**Biaxial strain in the (001) plane required for a given minimum direct gap of BaCaSn2O6 (P4/mmm)**

Question: at which biaxial strain in the (001) plane does the minimum direct gap of BaCaSn2O6 (P4/mmm) reach 2.329 eV, within 0.020 eV? Calculations with LDA in SIESTA 5.4.2 are used to answer it. For this search, runs are limited to -2.4, -1.6, -0.8 and 0 %.

Starting point: −2.4 %, with a result of 2.479 eV.

The first run used the outermost setting and gave a value that is too high. Only settings on one side remain, so the next run uses −1.6 %. It gives 2.325 eV.

The value is within the tolerance. The search ends.

By interpolation, the value would equal 2.329 eV exactly at about −1.621 %.